Calculations with LDA, run in VASP 6.6.1, were used to find the thickness of a film with (001) faces that brings the work function of ZrSi2 (Cmcm) to 4.538 eV, allowing a deviation of 0.004 eV. The crystal structures used here had been relaxed beforehand with PBE. For this question the available runs cover 3.7, 5.5, 7.4 and 9.2 Å only.

The first run, at 5.5 Å, gives 4.525 eV. The result is below what is sought. To learn which way the setting should change, a second calculation is done at 7.4 Å, which gives 4.530 eV. The direction is right but the distance too short. At 9.2 Å, further along, the value comes out at 4.539 eV. The value is close enough to the target of 4.538 eV, which ends the search after three runs.